This section records a search among 9 point defects in crystals that contain carbon for one with a maximum gap near the Fermi level of 1.98 eV, within 0.08 eV. Each candidate was calculated in turn with HSE06 in VASP. Values of the change in volume per atom from earlier calculations are available for all candidates. They are listed here.

| candidate | crystal structure | defect | change in volume (%) |
|---|---|---|---|
| AgCSN | Pnnm | 25% Se | 3.01 |
| Si2PbC3 | P3m1 | 5.56% B | 0.74 |
| Mg2C | antifluorite | Ga-doped, cell of 24 atoms | −0.96 |
| Mg2C3 | Pnnm | 8.33% O | 1.07 |
| C | diamond | Co-doped, cell of 54 atoms | 2.56 |
| Al4CO4 | Cmc2_1 | 12.5% S | 5.27 |
| SiC2N4 | Pn-3m | Ga-doped, cell of 56 atoms | 0.74 |
| CuCSN | R3m | Te-doped, cell of 32 atoms | 4.27 |
| SiC | zinc blende | Fe-doped, cell of 54 atoms | 0.12 |

For point defects in crystals that contain carbon, earlier results indicate that a larger change in volume per atom mostly goes with a larger maximum gap near the Fermi level, and I chose the candidates with this in mind.

I started with Te-doped CuCSN, which gives 3.19 eV.

Too high, so I looked for a smaller change in volume per atom and took Mg2C3 with 8.33% O (1.07 %). The result is 2.38 eV.

The linear estimate from the last two results is a change in volume per atom of about −0.51 %. Among the remaining crystals, Ga-doped Mg2C with −0.96 % is nearest, and its result is 1.30 eV.

A straight line through the last two results puts the target at a change in volume per atom of about 0.32 %. Of the remaining candidates, Fe-doped SiC comes nearest, at 0.12 %. It gives 1.98 eV.

This crystal meets the target of 1.98 eV, and I ended the search here.